We look for a volume per atom of 14.5 Å³, within 0.2 Å³, among 11 crystals that contain nitrogen. The candidates are calculated one after the other with BLYP+D3(BJ), run in VASP. Each candidate comes with a known mean atomic mass, as listed here.

\begin{tabular}{lrr}
\hline
candidate & structure & mean atomic mass (u) \\
\hline
LiNO3 & R-3c & 13.8 \\
BN & P6\_3/mmc & 12.4 \\
HfN & NiAs type & 96.2 \\
Mn3SnN & Pm-3m & 59.5 \\
TaN & P-62m & 97.5 \\
TaN & WC type & 97.5 \\
BN & R3m & 12.4 \\
GaN & zinc blende & 41.9 \\
GaN & WC type & 41.9 \\
HfN & zinc blende & 96.2 \\
Ta3N & P-3m1 & 139.2 \\
\hline
\end{tabular}

A trend from earlier results guides the choice. Among crystals that contain nitrogen, those whose mean atomic mass is higher mostly have a volume per atom that is larger. First in line is HfN (NiAs type). The calculated volume per atom is 11.5 Å³. Too low. To bring the value up, we move to a higher mean atomic mass. The next candidate is Ta3N with 139.2 u, and it gives 14.6 Å³. The result lies within the tolerance, so we have found the crystal we wanted after two runs.